Here the question was which of 11 crystals of two elements reaches an effective hole mass of 0.89 mₑ, to within 0.09 mₑ. The candidates were done one after another with rev-vdW-DF2 in VASP.

The table below lists the minimum direct gap for each candidate, as known from earlier calculations.

<table>
<tr><th>candidate</th><th>minimum direct gap (eV)</th></tr>
<tr><td>ClF3 (Cmc2_1)</td><td>2.71</td></tr>
<tr><td>MoO3 (Pnma)</td><td>2.63</td></tr>
<tr><td>SiBr4 (P2_1/c)</td><td>3.86</td></tr>
<tr><td>SiS2 (CdI2 type)</td><td>1.94</td></tr>
<tr><td>TeI2 (rutile)</td><td>0.70</td></tr>
<tr><td>TeCl2 (rutile)</td><td>0.74</td></tr>
<tr><td>MgCl2 (CdI2 type)</td><td>5.39</td></tr>
<tr><td>TeBr2 (rutile)</td><td>0.64</td></tr>
<tr><td>SnO (Pmn2_1)</td><td>2.07</td></tr>
<tr><td>GaS (P6_3/mmc)</td><td>1.53</td></tr>
<tr><td>SeI2 (rutile)</td><td>0.86</td></tr>
</table>

Earlier results for crystals of two elements show that those with a larger minimum direct gap mostly have a larger effective hole mass. That gives a sensible way to choose which candidate to try.

I started with MoO3, which gives 1.67 mₑ.

The value is too high. Going to a smaller minimum direct gap leads to GaS at 1.53 eV, which gives 0.38 mₑ.

A linear estimate from the last two runs gives a minimum direct gap of roughly 1.96 eV. The nearest crystal still available is SiS2 (1.94 eV), with a result of 0.50 mₑ.

That is too low, so the next candidate should have a larger minimum direct gap: SnO, with a minimum direct gap of 2.07 eV. It gives 0.88 mₑ.

This crystal is the answer, since its result is within the tolerance of the target.